Finding, among films with (101) faces, a crystal that meets a required band gap

This section follows a search among 10 films with (101) faces for a band gap of 1.604 eV, within 0.100 eV, in which the candidates are calculated one at a time with r2SCAN+D3(BJ)-ATM in the unnamed code.

Earlier calculations provide the mean nearest-neighbour distance for every candidate, as collected below.

```
candidate     crystal structure    film  mean nearest-neighbour distance (Å)
GeO2(101)                rutile  12.1 Å                               1.8196
PdPt(101)                P4/mmm  11.2 Å                               2.7368
V8Au(101)                I4/mmm  11.6 Å                               2.4556
BiVO4(101)               I4_1/a  14.0 Å                               1.7982
TiO2(101)              I4_1/amd   3.5 Å                               1.8280
V5S4(101)                  I4/m   5.9 Å                               2.2891
SrCu2S2(101)             I4/mmm  10.7 Å                               2.4397
ZrSO(101)                P4/nmm   9.3 Å                               2.2700
Cu2Ag3(101)              P4/nmm  11.2 Å                               2.6317
HfO2(101)              P4_2/nmc  11.7 Å                               2.0606
```

Earlier results for films with (101) faces show that those with a larger mean nearest-neighbour distance mostly have a smaller band gap. This guides the choice among the candidates.

Taking HfO2(101) as the first candidate, we obtain a band gap of 4.789 eV. Being too high, this points towards a larger mean nearest-neighbour distance. The candidate PdPt(101), with a mean nearest-neighbour distance of 2.7368 Å, gives 0.000 eV. Taking the last two results as lying on a straight line, one expects the target near a mean nearest-neighbour distance of 2.5103 Å. We therefore calculate V8Au(101), whose mean nearest-neighbour distance of 2.4556 Å is the closest left, and obtain 0.000 eV. The value is below the target, and the next candidate is therefore ZrSO(101), whose mean nearest-neighbour distance of 2.2700 Å is smaller. Its result is 1.632 eV. The value lies within the tolerance, so this is the crystal the search was meant to find.